# Which of the crystals of space group P6_3/mmc that contain nitrogen has the density of states near the Fermi level we want

Which of these 10 crystals of space group P6_3/mmc that contain nitrogen has a density of states near the Fermi level of 1.0 states/eV per atom, give or take 0.1 states/eV per atom? We go through them one by one, computing the density of states near the Fermi level with PBEsol in the unnamed code.

Earlier calculations provide the volume per atom for all of the candidates, collected in this table:

```
candidate  volume per atom (Å³)
Ti2GaN                    12.65
TiN                       10.93
Ti2AlN                    12.87
WN                         9.98
YTi2N                     15.99
Mo2AlN                    12.56
Zr2MoN                    15.55
V2AlN                     11.41
Ti2InN                    14.01
V2InN                     12.79
```

So, going by earlier results for crystals of space group P6_3/mmc that contain nitrogen, a larger volume per atom mostly means a higher density of states near the Fermi level, and that is how the candidate is chosen.

1. Beginning with V2InN, we get a density of states near the Fermi level of 0.8 states/eV per atom.
2. We're below the target, so we pick Ti2InN, whose volume per atom of 14.01 Å³ is larger. That gives 0.6 states/eV per atom.
3. The result for Ti2InN moved away from the target, against the rule of thumb, so the volume per atom isn't the whole story. Still, the search goes on. Since that is too low, YTi2N, with a larger volume per atom of 15.99 Å³, is next. Result: 1.1 states/eV per atom.

That matches the target of 1.0 states/eV per atom, so this is the crystal the search was after.